For CdS (wurtzite), we want the pressure that gives a lattice parameter c of 6.6084 Å within 0.0080 Å. Calculations with PBEsol in GPAW settle this. Runs are possible only at the following settings: 0, 1.5, 3, 4.5 and 6 GPa.

At 0 GPa, the first result is 6.7027 Å. The value so far is too high. Since pressure usually shortens the lattice parameters, the next run uses 1.5 GPa, which gives 6.6534 Å.

A linear estimate from the last two runs puts the target near 2.9 GPa. We run at 3 GPa, the closest setting available, and get 6.6096 Å. That is close enough to the target of 6.6084 Å, and the search stops.

All of the runs mentioned so far are collected below in the order they were made.

```
pressure (GPa)   c (Å)
0               6.7027
1.5             6.6534
3               6.6096
```